Using PBEsol in VASP, I searched for the shear strain between [001] and [100] at which the calculated basal-plane lattice thermal conductivity at 300 K of Al3Sb2P (I-4m2) equals 24.01 W/(m K) to within 0.08 W/(m K). Calculations can be carried out only at the following settings: 0, +1.12, +2.25 and +3.38 %.

I began at 0 % and obtained 25.80 W/(m K).
Starting from an extreme setting gave a value that was too high. With every remaining setting on one side, +2.25 % was tried next, and the result was 24.02 W/(m K).
This is close enough to 24.01 W/(m K) to fall within the tolerance, so no further runs were needed.